The aim is to find which of 11 crystals of space group P2_1/c has a volume per atom of 30.69 Å³, within 0.70 Å³. The volume per atom is calculated for one candidate at a time with PET-OMAD-S in UPET. The following table gives the known mean atomic mass of every candidate.

| candidate | mean atomic mass (u) |
|---|---|
| HfO2 | 70.2 |
| MgBeS4 | 26.9 |
| TiO2 | 26.6 |
| ZrO2 | 41.1 |
| TiSnPb2O6 | 67.7 |
| ZrNF | 41.4 |
| RbBSe3 | 66.6 |
| VRuO4 | 36.0 |
| CuTe2I | 111.4 |
| FeAsS | 54.3 |
| MgSc2GeO6 | 28.3 |

Among crystals of space group P2_1/c, earlier calculations indicate that those with a higher mean atomic mass generally also have a larger volume per atom, and the selection was made on this basis.

The first candidate is VRuO4, with a calculated volume per atom of 9.05 Å³. The result lies below the target, so CuTe2I, whose mean atomic mass is higher at 111.4 u, is calculated next. It yields 30.41 Å³. This crystal is therefore the one sought.